Calculations with r2SCAN in the unnamed code determine at which share of Sb replaced by As the volume per atom of Li3Sb (I4/mmm) reaches 16.6 Å³ within 0.2 Å³. The accessible settings are limited to 0, 33.3, 66.7 and 100 %.

A first run at 100 % gives 14.2 Å³. The first run used an extreme setting and gave a value below the target, so only settings on one side remain. The next is 33.3 %, which gives 16.5 Å³. This is within tolerance of the target, and the search ends.